Searching crystals of space group P4/mmm for a target maximum zone-centre phonon frequency without LO shift

Question: which of 8 crystals of space group P4/mmm reaches a maximum zone-centre phonon frequency without LO shift of 628 cm⁻¹, within 20 cm⁻¹? Candidates are taken one by one and calculated with PET-MAD-S 1.6 in UPET 0.3.1. Here are the bulk moduli of all candidates, taken from earlier calculations.

```
candidate  bulk modulus (GPa)
NbVC2                  252.95
InAuPd2                124.45
ScBN2                  211.23
CsAgF2                  38.74
CsGeI2Br                20.67
Sc5InN6                194.55
CsRbF2                  26.19
GeSnSeS                 54.19
```

Earlier results for crystals of space group P4/mmm show that those with a higher bulk modulus mostly have a higher maximum zone-centre phonon frequency without LO shift. This guides the choice of the next candidate.

For ScBN2, the first candidate, the result is 701 cm⁻¹.

Since the value lies above the target, we take Sc5InN6, whose bulk modulus is lower at 194.55 GPa. Its result is 630 cm⁻¹.

So this crystal meets the target 628 cm⁻¹, and no further candidates need to be checked.